### Tuning the longitudinal speed of sound of Zn2TeS (R3m) by adjusting the biaxial strain in the (0001) plane

The question is simple: for which biaxial strain in the (0001) plane does the longitudinal speed of sound of Zn2TeS (R3m) come to 4.33 km/s, within a margin of 0.01 km/s? Calculations with PBEsol in Quantum ESPRESSO supply the answer. The choice is limited, as the calculations can be carried out only at 0, +0.75, +1.5 and +2.25 %.

The opening run is made at 0 % and returns 4.35 km/s.

The search began at an extreme setting, and the result came out too high. That leaves settings on one side only. Trying +1.5 % next gives 4.25 km/s.

Because the target falls between the results for 0 % and +1.5 %, the next setting is +0.75 %, which lies between them. It gives 4.30 km/s.

No available setting hits the target. The neighbouring settings 0 % and +0.75 % bracket 4.33 km/s, yet both miss it by more than the tolerance allows. The nearest result comes from 0 %, with 4.35 km/s. Interpolating linearly between them puts the target at roughly +0.30 %.

For reference, all the runs are gathered in the table that follows, in the order they were made.

| strain (%) | longitudinal speed of sound (km/s) |
|---|---|
| 0 | 4.35 |
| 1.5 | 4.25 |
| 0.75 | 4.30 |